# Finding the share of Be replaced by Mg at which BeTe (zinc blende) has the wanted electronic permittivity

Using r2SCAN in the unnamed code, we search for the share of Be replaced by Mg that brings the electronic permittivity of BeTe (zinc blende) to 6.852, accepting any result within 0.100. The available settings are 0, 25, 75 and 100 %, and any answer must come from this list.

At 100 %, the starting point, the result is 4.957. The first run already used the setting at the end of the range, and its value came out too low. Only settings on one side remain, so the next run used 25 %, which gave 6.371. The change went the right way but fell short. Moving on to 0 % gives 6.881. This lies close enough to the target value of 6.852, so no further runs are needed. Between the runs, an interpolation suggests that 6.852 would be hit at about 1.4 %.